# Search for the biaxial strain in the (001) plane that gives NaCrO2 (C2/m) a target strain normal to the plane

The question is at which biaxial strain in the (001) plane the strain normal to the plane of NaCrO2 (C2/m) reaches 1.0 %, within 0.2 %. Calculations with PBEsol in VASP answer it. Calculations can be performed at -3, -1.5, +1.5 and +3 % and at no other setting.

A first run at +1.5 % gives -0.9 %.
The last result was too low. It follows from physics that a crystal that is stretched in a plane usually gets thinner across it. The search accordingly proceeds to -3 %. The run gives 1.9 %.
A straight line through the last two runs reaches the target at about -1.6 %. The nearest available setting is -1.5 %. It gives 0.9 %.
The target of 1.0 % is met within the tolerance. The search stops here.